At which share of Si replaced by Hf does the density of Si3SnO8 (C2/m) reach 6.507 g/cm³, within 0.200 g/cm³? We answer this with PBE calculations in Quantum ESPRESSO 7.5. You can only run the calculation at the following settings: 0, 33.3, 66.7 and 100 %.

The calculation at 0 % comes out at 5.076 g/cm³. With 66.7 %, the next run gives 7.681 g/cm³. This is the only direction left, because the first run used the last setting at one end of the range and its value was too low. A linear estimate based on the last two runs points to about 37 %. We take the nearest available setting, 33.3 %, which gives 6.573 g/cm³. The result is within the tolerance, and the search is finished after three runs.